At which strain along [111] under uniaxial stress does the volume per atom of MgSe (rock salt) reach 20.004 Å³, within 0.020 Å³? We answer this with PBEsol calculations in Quantum ESPRESSO 7.5. Keep in mind that runs exist for -3, -2, -1 and 0 % only.

At 0 %, the first calculation gives 20.171 Å³. At this point the result is too high, and stretching a crystal usually gives it more volume. The search therefore continues with -2 %, which yields 19.958 Å³. One of the runs at -2 % and 0 % is above the target and the other below, so we go to -1 % in between. The result is 20.062 Å³. The target of 20.004 Å³ sits between the results for -2 % and -1 %, but no setting lies between these two, and neither result is within the tolerance. The closest is -2 %, with 19.958 Å³. A straight line through both results hits the target at about -1.6 %.